Which of 9 elemental crystals has a maximum atomic spin moment of 1.98 μB, to within 0.05 μB? To answer this, the maximum atomic spin moment is calculated with r2SCAN in VASP for one candidate at a time.

The table below lists the density of states near the Fermi level of each candidate, taken from earlier calculations.

```
candidate  structure  DOS within 0.2 eV of the Fermi level (states/eV per atom)
Fe               bcc                                                        0.7
Co               bcc                                                        1.0
Rh               bcc                                                        1.5
Ti             Pm-3n                                                        1.4
Co          P6_3/mmc                                                        0.7
Tm               hcp                                                        2.8
Co             Fd-3m                                                        0.8
Ir               bcc                                                        1.1
Ni          P6_3/mmc                                                        1.2
```

In earlier results for elemental crystals, the density of states near the Fermi level and the maximum atomic spin moment mostly move in opposite directions, those with a higher density of states near the Fermi level having a smaller maximum atomic spin moment. This serves as a guide to the choice.

The first candidate is Fe, for which the maximum atomic spin moment comes out as 2.69 μB. This result is too high, so a crystal with a higher density of states near the Fermi level is taken next: Ti, with a density of states near the Fermi level of 1.4 states/eV per atom. It gives 0.76 μB. A straight line through the last two results places the target at a density of states near the Fermi level of about 1.0 states/eV per atom. Of the remaining candidates, Co (bcc) comes closest, with 1.0 states/eV per atom, and gives 1.97 μB. This identifies the crystal sought, and the search concludes after three runs.